For InP (zinc blende), we look for the share of In replaced by Ga that gives a Young's modulus of 109.2 GPa within 3.0 GPa. The Young's modulus is calculated with PBEsol, using VASP. Runs can be done at 0, 25, 50, 75 and 100 %, and at no other setting.

Starting at 75 %, the calculation gives 115.7 GPa.

The value is above the target. With only one run we cannot tell which way to move, so we try 50 %. The result is 102.9 GPa. The target of 109.2 GPa lies between the results of 50 % and 75 %. These two settings are neighbours, so there is nothing left to try between them, and neither result is within the tolerance. The closer result belongs to 50 %, at 102.9 GPa. By linear interpolation, the target would be reached at about 62 %.